### Finding the biaxial strain in the (100) plane that gives TiTaSi4 (P2/c) the right mean nearest-neighbour distance

Calculations with r2SCAN in the unnamed plane-wave code are used to track down the biaxial strain in the (100) plane at which the mean nearest-neighbour distance of TiTaSi4 (P2/c) comes to 2.549 Å, allowing a margin of 0.002 Å. Runs are available at -1.5, -0.75, 0, +0.75 and +1.5 % and at no other settings.

Starting at 0 %, the calculation returns 2.533 Å.
So far the result is too low. Physics offers a guide here: stretching a crystal usually moves its atoms apart. Following that hint, the next run uses +1.5 % and yields 2.548 Å.
That falls inside the tolerance, which brings the search to a close.